Runs with PBE in VASP were carried out on Ca3SiO (Imma) to find the biaxial strain in the (001) plane that gives a mean nearest-neighbour distance of 2.5237 Å, within 0.0020 Å. Calculations can be carried out only at the following settings: -2, -1, 0, +1 and +2 %.

A first run was made at 0 %, giving 2.5134 Å.

The result so far is too low. Given that stretching a crystal usually moves its atoms apart, the appropriate next setting is +1 %, and the value obtained with it is 2.5225 Å.

The tolerance is met, so the search is ended here.